Matching a wanted Debye temperature within crystals of the WC type

The question here is which of 14 crystals of the WC type has a Debye temperature of 580.20 K, within 30.00 K. We calculate the Debye temperature for one candidate at a time, using r2SCAN in VASP 6.6.1. The table below lists the mean atomic mass of each candidate, which is already known.

```json
[
  {"candidate": "WN", "mean atomic mass (u)": 99},
  {"candidate": "AuPt", "mean atomic mass (u)": 196},
  {"candidate": "CdPd", "mean atomic mass (u)": 109},
  {"candidate": "HfSe", "mean atomic mass (u)": 129},
  {"candidate": "MoP", "mean atomic mass (u)": 63},
  {"candidate": "MoC", "mean atomic mass (u)": 54},
  {"candidate": "VN", "mean atomic mass (u)": 32},
  {"candidate": "TiN", "mean atomic mass (u)": 31},
  {"candidate": "CdAu", "mean atomic mass (u)": 155},
  {"candidate": "CdAg", "mean atomic mass (u)": 110},
  {"candidate": "TaN", "mean atomic mass (u)": 97},
  {"candidate": "MoN", "mean atomic mass (u)": 55},
  {"candidate": "NbN", "mean atomic mass (u)": 53},
  {"candidate": "NbP", "mean atomic mass (u)": 62}
]
```

In crystals of the WC type, as earlier results show, the Debye temperature mostly decreases as the mean atomic mass becomes higher. This served as our guide in the search.

We start with MoN, which gives 687.31 K.

Since the value is too high, the next choice is MoP, with a higher mean atomic mass of 63 u. Its result is 607.31 K.

MoP gives 607.31 K and meets the target after two runs.